We search 14 crystals with the rock-salt structure for a Fermi velocity of 6.47 ×10⁵ m/s, within 0.30 ×10⁵ m/s, calculating one candidate at a time with PW91 in FLEUR. We don't relax the structures in these runs. That step uses PBE, a different method, and happens first.

We start with what we have, the mean atomic mass of every candidate:

| candidate | mean atomic mass (u) |
|---|---|
| ScSb | 83.36 |
| FeN | 34.93 |
| RuSi | 64.58 |
| BiSe | 143.98 |
| TaC | 96.48 |
| BiTe | 168.29 |
| ZrC | 51.62 |
| LaSe | 108.94 |
| VC | 31.48 |
| VN | 32.47 |
| LuSe | 126.97 |
| NbC | 52.46 |
| TiN | 30.94 |
| TmN | 91.47 |

Earlier results for crystals with the rock-salt structure show that those with a higher mean atomic mass mostly have a higher Fermi velocity. We use that to pick which candidate to try.

We try VC first and find 4.62 ×10⁵ m/s. That lands too low. We choose RuSi, which has a higher mean atomic mass of 64.58 u, and get 3.20 ×10⁵ m/s. Here RuSi pulls us away from the target, contrary to what mean atomic mass suggests. So mean atomic mass is not all that matters, and we continue. Since we're below the target, we try LaSe, with its higher mean atomic mass of 108.94 u. It gives 6.28 ×10⁵ m/s. That is the one we want, so we stop the search after three runs.